For BaSr2Ti3O9 (P-3m1), we are looking for the biaxial strain in the (0001) plane that gives a band gap of 2.713 eV within 0.010 eV. Each run is an mBJ calculation in VASP. All geometries come from an earlier relaxation with r2SCAN. The available settings are 0, +0.8, +1.6 and +2.4 %, and nothing in between can be run.

The first run, at 0 %, gives 2.786 eV.

A value that is too high from the very end of the range narrows things down to one side. Our next run therefore used +0.8 %, and it returned 2.714 eV. We are now within the tolerance of the target, so no further runs are needed. In total the search took two runs.